## Screening of crystals of space group P1 for a prescribed band gap

Among 13 crystals of space group P1, one with a band gap of 4.26 eV within 0.10 eV is searched for. Each candidate is calculated in turn with r2SCAN using VASP. The calculations were based on structures previously relaxed with PBEsol. The following table gives the mean atomic mass of each candidate, known in advance.

| candidate | mean atomic mass (u) |
|---|---|
| GaIn3Te3S | 103.6 |
| Ba2AsPBr2 | 90.1 |
| ZrHfTi2O8 | 41.1 |
| Al5SbAs2P2 | 46.8 |
| Al3PdPt3Ge | 105.7 |
| In12Bi2SbAs3P6 | 97.0 |
| Ga12BiSb2As3P6 | 70.8 |
| Ag2Au3Pt5 | 178.2 |
| In12BiSb2As3P6 | 93.4 |
| Mg4Si2GeSnN8 | 28.5 |
| K2Li8NbSbO10 | 23.1 |
| Al12BiSb2As3P6 | 49.5 |
| AlGaIn4P6 | 61.8 |

In choosing among the candidates, use is made of the observation that, for crystals of space group P1, a higher mean atomic mass mostly goes with a smaller band gap.

A band gap of 1.57 eV is obtained for Al5SbAs2P2, the first candidate. The result is too low. Mg4Si2GeSnN8, whose mean atomic mass is lower at 28.5 u, follows and gives 3.35 eV. Too low. A lower mean atomic mass is chosen next, that of K2Li8NbSbO10 (23.1 u), which yields 4.27 eV. This matches 4.26 eV within the tolerance, so the search is concluded with this crystal.